Finding the share of S replaced by Se that gives BaS (rock salt) the wanted density

We look for the share of S replaced by Se at which BaS (rock salt) has a density of 4.61 g/cm³, within 0.03 g/cm³, and run PBEsol calculations in VASP 6.6.1 to find it. Only 0, 25, 50, 75 and 100 % are available as settings for the runs.

The first run, at 75 %, gives 4.95 g/cm³. This is too high, and one run does not show which way to go, so we try 25 % next. It gives 4.61 g/cm³. That is close enough to the target of 4.61 g/cm³, and the search ends.